Determination of the strain along [1-100] under uniaxial stress at which AlB5N6 (P-62m) reaches a specified minimum direct gap

The aim is to determine the strain along [1-100] under uniaxial stress for which AlB5N6 (P-62m) attains a minimum direct gap of 3.694 eV, within a tolerance of 0.010 eV. The calculations are carried out in CP2K with LDA. Calculations are available only at the following settings: -1.5, 0, +1.5 and +3 %.

The search begins at -1.5 %, where the result is 3.733 eV. At the extreme setting used first, the value was too high. This leaves only the settings on one side to be tried. The run at +1.5 % gives 3.669 eV.

The straight line defined by the last two runs meets the target at approximately +0.3 %. The next run is therefore made at 0 %, the nearest available setting, giving 3.720 eV. The target of 3.694 eV is not reached within the tolerance at any available setting. It falls between the values obtained at 0 % and +1.5 %, which are neighbours in the list of settings. The setting +1.5 % gives the nearest value, 3.669 eV, and linear interpolation suggests about +0.8 % for the target.

A complete list of the runs, arranged in the order in which they were made, is given in the table below.

| strain (%) | minimum direct gap (eV) |
|---|---|
| -1.5 | 3.733 |
| 1.5 | 3.669 |
| 0 | 3.720 |